To determine the strain along [001] under uniaxial stress that gives Mg4Si2GeSnN8 (P1) a uniaxial stress of 3.476 GPa (within 0.400 GPa), I performed calculations with PBEsol in the unnamed code. Calculations are available only at the following settings: -2, -1, +1 and +2 %.

The run at -2 %, with which I began, gives -3.885 GPa.

The value so far is too low. Since more stretching needs more tensile stress, I move to -1 %, which gives -1.892 GPa.

On a linear estimate from the last two runs, the target lies at about +1.7 %. The next run was therefore at +2 %, which is as close as the settings allow, and it gives 3.508 GPa.

That is close enough to 3.476 GPa, and the search is complete.